**Finding the biaxial strain in the (001) plane that gives ZrHfSi2 (P2_1/m) the wanted mean nearest-neighbour distance**

This entry searches for the biaxial strain in the (001) plane at which the mean nearest-neighbour distance of ZrHfSi2 (P2_1/m) is 2.6161 Å, allowing 0.0010 Å. PBE calculations in GPAW 26.7.0 supply the values. The setup allows runs at -0.5, 0, +0.5 and +1 %, with no settings in between or beyond these.

I start at 0 %, which gives 2.6025 Å.

The value so far is too low. Since stretching a crystal usually moves its atoms apart, the next run moves to +1 %, which gives 2.6164 Å.

This meets the target of 2.6161 Å within the tolerance, which ends the search.